Among 11 crystals of the Cu3Au type, one is sought whose shear modulus equals 28.82 GPa within 2.00 GPa. Each candidate is calculated in turn with SevenNet-l3i5 in SevenNet 0.13.0.

From earlier calculations, the volume per atom is known for every candidate. The values are shown below.

| candidate | volume per atom (Å³) |
|---|---|
| FeCo3 | 11.169 |
| GaNi3 | 11.433 |
| Ni3Sn | 12.927 |
| GaPt3 | 15.357 |
| Au3Pt | 17.337 |
| NbZn3 | 15.389 |
| MnZn3 | 13.993 |
| Ni3Sb | 12.915 |
| SrCa3 | 45.352 |
| Pd3Rh | 15.146 |
| Ni3Pt | 12.151 |

Earlier results for crystals of the Cu3Au type show that those with a larger volume per atom mostly have a lower shear modulus. This guides the choice of candidates.

The first candidate is FeCo3, whose shear modulus comes out as 74.45 GPa.

The value exceeds the target. The next choice is Au3Pt, which has a larger volume per atom of 17.337 Å³, and the calculation gives 28.87 GPa.

This is close enough to the target of 28.82 GPa, and the search among the crystals ends here.